The aim here is to find the biaxial strain in the (0001) plane that gives TiPdGe (P-62m) a density of states near the Fermi level of 0.488 states/eV per atom, within 0.004 states/eV per atom. I ran the calculations with PBEsol in Quantum ESPRESSO 7.5. The available settings are -3, -2, -1 and 0 %. No runs are possible between or beyond these values.

The first run, at -3 %, gave 0.580 states/eV per atom. Starting from the extreme setting gave a result above the target, so there was only one direction left to go. I moved to -2 %, and the result was 0.545 states/eV per atom.

A linear estimate from the last two runs points to about -0.4 %. I used 0 %, the closest available setting, and it gave 0.490 states/eV per atom. Since this lies within the tolerance, no further runs were needed. The search took three runs in total.